For PbTe (rock salt), I determine with PBEsol calculations in VASP 6.6.1 the share of Pb replaced by Hg at which the mean nearest-neighbour distance comes to 3.0104 Å within 0.0100 Å. The settings available to me were 0, 25, 50, 75 and 100 %, and I have no results in between.

I begin at 0 %, where I find 3.2218 Å. My first result, obtained at one limit of the settings, exceeded the target. With only one direction left to explore, I ran 25 % next and obtained 3.1723 Å.

Moving on in the same direction to 50 %, since the last step fell short, I find 3.1181 Å. A straight line through the last two runs reaches the target at about 100 %. The nearest available setting is 100 %, which gives 3.0045 Å. This matches the target of 3.0104 Å within the tolerance, so I stopped the search after four runs.